Which biaxial strain in the (001) plane gives Si3Ge3N8 (Pm) a minimum direct gap of 3.14 eV, to within 0.01 eV? Runs with PBE+D3(BJ) in VASP 6.6.1 settle the question. The structures come from an earlier relaxation with PBE, not with the method used here. You can run the calculation only at -3, -2, -1 and 0 %.

The search begins at 0 %, which gives 3.01 eV.
Since the first run sits at an end of the available range and falls short of the target, the search continues on the one side that is left. The next run uses -2 % and gives 3.14 eV.
The value is within the tolerance, and the search ends after two runs.